Among 16 crystals of four elements, we search for one with a maximum zone-centre phonon frequency without LO shift of 937 cm⁻¹, within 20 cm⁻¹. Candidates are calculated one at a time with r2SCAN in the unnamed plane-wave code.

From earlier calculations, the candidates have the following mean nearest-neighbour distances.

| candidate | structure | mean nearest-neighbour distance (Å) |
|---|---|---|
| AlIn4Sb3As2 | R3m | 2.68 |
| SrLi2SnS4 | I-42m | 2.50 |
| Ba2TaBiO6 | Pmm2 | 2.13 |
| LiGeBO4 | I-4 | 1.59 |
| YScAl2O6 | Imm2 | 1.93 |
| AlGaIn4As6 | P3m1 | 2.56 |
| Zr2TaSbN4 | P-6m2 | 2.26 |
| ZnAu2SiS4 | Pmn2_1 | 2.22 |
| CdHgSeS | Pmm2 | 2.58 |
| Y2ScGaN4 | R-3m | 2.29 |
| ThKCuS3 | Cmcm | 2.57 |
| Sr4TiSnO8 | C2/m | 2.11 |
| ZnAg2SiS4 | Pmn2_1 | 2.25 |
| ScAlCu2O4 | P-3m1 | 1.88 |
| ScZnAsSe | R3m | 2.49 |
| Al7Sb2As4P | R3m | 2.47 |

Earlier results for crystals of four elements show that those with a larger mean nearest-neighbour distance mostly have a lower maximum zone-centre phonon frequency without LO shift, which guides the choice.

1. ScAlCu2O4 comes first and gives 771 cm⁻¹.
2. This is too low, so a crystal with a smaller mean nearest-neighbour distance is next: LiGeBO4, at 1.59 Å. It gives 924 cm⁻¹.

The result is within tolerance, and the search ends with this crystal after two runs.